Objective: identify which of 10 crystals of space group P3m1 has a volume per atom of 21.2 Å³, within 0.8 Å³. The volume per atom is calculated for one candidate at a time with PBE in VASP. Candidates and their known mean atomic mass:

```
candidate  mean atomic mass (u)
BaTlN                     118.6
RuB2N3                     27.5
Al3Ga3N2                   39.8
Zn3SeS2                    56.5
MgRe                      105.3
GeSn5                     111.0
Mg5O                       22.9
SiGe5C6                    38.6
B5P                        14.2
NaTa3O3                    87.7
```

For crystals of space group P3m1, earlier results indicate that mean atomic mass and volume per atom mostly rise together: a higher mean atomic mass goes with a larger volume per atom. This relation is used to select candidates.

For GeSn5, the first crystal calculated, the volume per atom comes out as 34.6 Å³.

The value is too high. Zn3SeS2, with its lower mean atomic mass of 56.5 u, is calculated next and yields 21.3 Å³.

This crystal meets the criterion, which concludes the search.